In this example we ask at which biaxial strain in the (0001) plane the band gap of Si3Ge3N8 (P-6) reaches 5.1 eV, within 0.1 eV. We answer the question with calculations using PBE0@PBE in GPAW 26.7.0. Before these calculations were made, the structures were relaxed with PBEsol. It should be kept in mind that runs are possible at -1.5, 0, +1.5 and +3 % and at no other settings.

A first calculation is made at +3 %. The result is 4.7 eV.

With the first run at an end of the range and its result too low, the remaining candidates lie on one side. +1.5 % is run next and gives 5.1 eV.

This lies within the tolerance, and we stop the search at this point.